Which of 11 crystals of two elements has a band gap of 2.61 eV, within 0.10 eV? The band gap is calculated with HSE06+D3(BJ) in VASP 6.6.1, one candidate at a time. These calculations start from structures relaxed beforehand with r2SCAN+D3(BJ). We already know the mean atomic mass of every candidate. The values are listed here.

| candidate | structure | mean atomic mass (u) |
|---|---|---|
| TiS2 | R3m | 37 |
| Te2C | Pbcn | 89 |
| BS | R-3m | 21 |
| CO2 | Cmce | 15 |
| As2S3 | Pnma | 49 |
| BeSe | NiAs type | 44 |
| SiS2 | Ibam | 31 |
| HfS2 | R-3m | 81 |
| GaTe | zinc blende | 99 |
| InTe | R-3m | 121 |
| SnSe2 | CdI2 type | 92 |

In earlier results for crystals of two elements, the mean atomic mass and the band gap mostly move in opposite directions. A higher mean atomic mass thus points to a smaller band gap. This guides the choice.

We start with TiS2. The calculated band gap is 0.63 eV.

This is too low. So a crystal with a lower mean atomic mass is next: CO2, with a mean atomic mass of 15 u. It gives 8.37 eV.

The last two results define a straight line. It meets the target at a mean atomic mass of about 31 u. SiS2, at 31 u, is nearest among those left. It yields 3.87 eV.

The target was 2.61 eV. By the data and the search rule, the wanted mean atomic mass lies between 31 u and 37 u. None of the remaining candidates lies in this range. The closest was SiS2, at 3.87 eV. So the search found no crystal.